We want the thickness of a film with (10-10) faces at which the work function of Nb2AlC (P6_3/mmc) comes to 4.36 eV, give or take 0.02 eV, and we are finding it with r2SCAN in the unnamed code. Before these calculations, we relaxed all structures with PBE. Only 5.4, 8.1, 10.8 and 13.5 Å are open to us as settings for the runs.

The first run, at 10.8 Å, gives 4.06 eV. This falls short of the target, and a single run gives no direction, so we added a run at 5.4 Å. The result is 4.35 eV. That result falls inside the tolerance, which completes the search.